**Screening crystals that contain magnesium for a target effective electron mass**

The task is to find, among 11 crystals that contain magnesium, one whose effective electron mass is 0.257 mₑ, within 0.010 mₑ. I calculate candidates one by one with r2SCAN in the unnamed code. We already have the minimum direct gap for every candidate from earlier calculations. They are:

```
candidate      structure  minimum direct gap (eV)
Mg3ZnSe4            Cmmm                     1.19
MgZn2Te3            Imm2                     2.12
RbMg2AsSe          I-4m2                     1.11
Mg2ZnCd2HgTe6         C2                     1.36
MgZnCd2O4           Amm2                     0.85
Mg6TeSeS4           P3m1                     1.87
MgBe3Te2S2           R3m                     2.27
Mg2GaAgS4          I-42m                     2.72
MgZnO2             P-3m1                     2.63
Mg2Zn2CdSe5        I-4m2                     1.99
MgZnH3F             Amm2                     2.66
```

For crystals that contain magnesium, earlier results show the minimum direct gap and the effective electron mass mostly rising together. I use this to pick the next candidate.

1. The first candidate is RbMg2AsSe, with an effective electron mass of 0.179 mₑ.
2. Too low, so I move to a larger minimum direct gap. Mg6TeSeS4 has 1.87 eV and comes out at 0.261 mₑ.

This lies within the tolerance, so the search ends with this crystal after two runs.